**Finding the pressure that gives AlGa2InSb4 (Cm) a set mean nearest-neighbour distance**

The mean nearest-neighbour distance of AlGa2InSb4 (Cm) depends on the pressure. We look for the setting that gives 2.612 Å, within 0.005 Å. Each run uses PBE in GPAW 26.7.0. We restrict the search to the settings we can compute, which are 0, 1.5, 3, 4.5 and 6 GPa.

The first run, at 3 GPa, gives 2.653 Å.
Physics points the way here: pressure usually brings the atoms closer together. With the value too high, we pick 4.5 GPa. The result is 2.632 Å.
The last two runs give a linear estimate of about 5.9 GPa. We choose 6 GPa, the closest setting, and find 2.613 Å.
That is close enough to 2.612 Å, and we stop here after three runs.